Target band gap of ZrHfO4 (Pc) by varying the pressure

At which pressure does the band gap of ZrHfO4 (Pc) reach 3.939 eV, within 0.030 eV? Calculations with rVV10 in VASP 6.6.1 answer this. The geometries come from an earlier r2SCAN relaxation. The possible settings are 0, 4, 8, 12 and 16 GPa, and no others.

First result: 3.819 eV, at 0 GPa. Since the first run was already at an end of the range and came out too low, all remaining settings lie on one side. 8 GPa is next and gives 4.164 eV.

A linear estimate from the last two runs puts the target at about 2.8 GPa, so we run the closest setting, 4 GPa, and get 3.921 eV. That is within tolerance, so no further run is needed. The search took three runs.